## Locating the biaxial strain in the (010) plane at which YSc3InN5 (Cm) reaches a target density

We search for the biaxial strain in the (010) plane at which the density of YSc3InN5 (Cm) reaches 5.76 g/cm³ within 0.01 g/cm³, using PET-OMAD-S calculations in UPET. The available settings are limited to -1.5, -1, -0.5 and 0 %.

The first run, at 0 %, gives 5.63 g/cm³. So far the result is too low. From physics, stretching a crystal usually lowers its density. This points to -1 %, and the run gives 5.71 g/cm³. A linear estimate from the last two runs places the target near -1.62 %. We run the closest available setting, -1.5 %, and obtain 5.75 g/cm³. The search therefore ends after three runs, since the result falls within the tolerance.